# Finding a crystal with a set maximum zone-centre phonon frequency without LO shift among crystals of space group C2 that contain sulfur

For 8 crystals of space group C2 that contain sulfur, PET-OMat-S+D3(BJ) calculations in UPET determine the maximum zone-centre phonon frequency without LO shift one crystal at a time until one matches 977.17 cm⁻¹ within 30.00 cm⁻¹.

The mean atomic mass is available in advance for every candidate and appears in the table below.

| candidate | mean atomic mass (u) |
|---|---|
| Na4SiCS6 | 27.0 |
| Li6HS2Br | 18.7 |
| Zn6TeS5 | 56.7 |
| Cu4SiCS6 | 40.6 |
| Ga2Cu2Se3S | 66.9 |
| Mg6TeS5 | 36.1 |
| Hg6TeS5 | 124.3 |
| Li4SiCS6 | 21.7 |

The search draws on a trend from earlier results: crystals of space group C2 that contain sulfur with a higher mean atomic mass mostly have a lower maximum zone-centre phonon frequency without LO shift.

The search begins with Mg6TeS5, which gives 355.17 cm⁻¹. To raise the value, the next candidate is Li4SiCS6, with a lower mean atomic mass of 21.7 u. It gives 972.55 cm⁻¹. That matches the target of 977.17 cm⁻¹ within the tolerance, and the search ends after two runs.